**Matching a wanted minimum direct gap among crystals that contain oxygen**

The search covers 12 crystals that contain oxygen, looking for one with a minimum direct gap of 3.3 eV, within 0.1 eV. Each candidate is calculated separately with r2SCAN in VASP. Each candidate's formation energy has been calculated before. The values are as follows.

| candidate | structure | formation energy (eV/atom) |
|---|---|---|
| Sn2SO3 | R-3m | -1.36 |
| Ba3SeO2 | P-3m1 | -2.56 |
| ZrHf2GeO8 | Cmmm | -3.29 |
| HfTiN2O | I4mm | -2.35 |
| ZrO2 | Pca2_1 | -3.79 |
| WGeO4 | Pnna | -1.95 |
| NaLaZrHfO6 | F-43m | -3.45 |
| SrMgTi2O6 | I4mm | -3.25 |
| SrGeTeO6 | P312 | -2.03 |
| CaTi2PbO6 | Pmm2 | -3.01 |
| ScAlO3 | cubic perovskite | -3.21 |
| LiAg7O4 | R-3m | -0.39 |

Within crystals that contain oxygen, earlier results link a higher formation energy to a smaller minimum direct gap in most cases. That link steers the choice.

The first candidate is LiAg7O4, with a minimum direct gap of 0.7 eV.

The result lies below the target. We move to a crystal with a lower formation energy, Ba3SeO2 (-2.56 eV/atom), and get 2.1 eV.

The value falls short, which calls for a lower formation energy. Next comes NaLaZrHfO6, with -3.45 eV/atom, and it yields 3.3 eV.

That is close enough to the target to end the search, after three runs, with this crystal.